Which of 14 point defects in crystals that contain sulfur reaches a change in volume per atom of -0.8 %, within 0.2 %? To answer this, the change in volume per atom is calculated with PBE+D3(BJ) in GPAW, one candidate after another.

The table below gives the distance to the site's neighbours of the candidates, taken from earlier calculations.

| candidate | crystal structure | defect | mean distance to neighbours (Å) |
|---|---|---|---|
| MoSnS4 | P-6m2 | Se-doped, cell of 24 atoms | 2.57 |
| Mo2Se3S | P3m1 | Bi-doped, cell of 24 atoms | 2.80 |
| BiSBr | Pnma | 12.5% Te | 3.10 |
| Ga8Se7S | P3m1 | 4.76% As | 2.42 |
| Al2SeS | P-6m2 | 12.5% P | 2.30 |
| HfW3S8 | P-6m2 | Sb-doped, cell of 36 atoms | 2.62 |
| WMo3Se2S6 | Pmm2 | Br-doped, cell of 24 atoms | 2.61 |
| WMoSe2S2 | P3m1 | I-doped, cell of 24 atoms | 2.79 |
| Ga4Te2SeS | P3m1 | 6.25% Hg | 2.62 |
| NbWSe2S2 | P3m1 | Fe-doped, cell of 24 atoms | 2.41 |
| ZrTi2S6 | P-3m1 | Sc-doped, cell of 36 atoms | 2.51 |
| Bi4Te3S3 | R3m | Se-doped, cell of 30 atoms | 3.04 |
| Zr2HfSeS5 | P3m1 | Bi-doped, cell of 36 atoms | 3.11 |
| TaMoS4 | P-6m2 | 25% Sb | 2.60 |

Previous results for point defects in crystals that contain sulfur suggest a common trend: where the distance to the site's neighbours is larger, the change in volume per atom is mostly larger as well, and the search draws on this.

For the first candidate, Bi-doped Zr2HfSeS5, the result is 0.5 %. Because the value exceeds the target, Bi-doped Mo2Se3S is tried next, since its distance to the site's neighbours of 2.80 Å is smaller. It returns 4.4 %. Contrary to what the rule of thumb suggests, the value for Bi-doped Mo2Se3S lies further from the target, and the distance to the site's neighbours clearly does not account for everything. The search proceeds nonetheless. Because the value exceeds the target, Al2SeS with 12.5% P is tried next, since its distance to the site's neighbours of 2.30 Å is smaller. It returns -0.9 %. This is accordingly the crystal that the search set out to find.